Finding the biaxial strain in the (111) plane that gives Li3Sb (Fm-3m) the wanted strain normal to the plane

Using PBE in VASP 6.6.1, we look for the biaxial strain in the (111) plane at which the strain normal to the plane of Li3Sb (Fm-3m) equals -0.020 % to within 0.003 %. Keep in mind that calculations are available only at -2.4, -1.2, +1.2 and +2.4 %, so the answer has to be one of these settings.

The first run, at -1.2 %, gives 0.029 %. So far the result is too high. Recall that a crystal that is stretched in a plane usually gets thinner across it. Following that, we try +1.2 % next and obtain -0.021 %.

That is close enough to the target of -0.020 %, and the search ends after two runs. For the record, interpolation between the runs places exactly -0.020 % near +1.15 %.